The question is which of 13 crystals that contain yttrium reaches a minimum direct gap of 0.9 eV, give or take 0.2 eV. Each candidate gets its own PW91 calculation in GPAW. The atomic positions and cells were relaxed with PBEsol first.

We start from the mean atomic mass of each candidate, which is already known:

```
candidate,mean atomic mass (u)
LaYSc2O6 (P4/mmm),41.37
Y3ScO6 (R3),40.77
YAlO3 (R-3c),32.78
Y3AlCdS7 (P6_3),52.54
YSc2In3N6 (Cm),50.61
Y3AlO6 (Cm),38.97
Y2ScBiO6 (R3),52.77
Y2TaNbO8 (C2),48.30
LaYAl2O6 (R32),37.78
Y2HfTiO7 (Cm),46.92
LiYTe2 (R-3m),87.76
YNiBi (half-Heusler),118.86
YAlSe3 (Imma),70.56
```

Looking at earlier results for crystals that contain yttrium, we see that a higher mean atomic mass usually comes with a smaller minimum direct gap. That tells us where to look.

First up is YSc2In3N6: 1.2 eV. Too high. Next is Y2ScBiO6, whose mean atomic mass is higher at 52.77 u, and it gives 3.2 eV. So Y2ScBiO6 took us further from the target, even though mean atomic mass said otherwise. Mean atomic mass is only a rough guide, and the search continues. Since the result is above the target, we pick LiYTe2 with its higher mean atomic mass of 87.76 u. That gives 2.0 eV. The value being too high, the search turns to YNiBi, which has a higher mean atomic mass (118.86 u). Its calculated value is 0.8 eV. That's within the tolerance of the target, so we have found our crystal.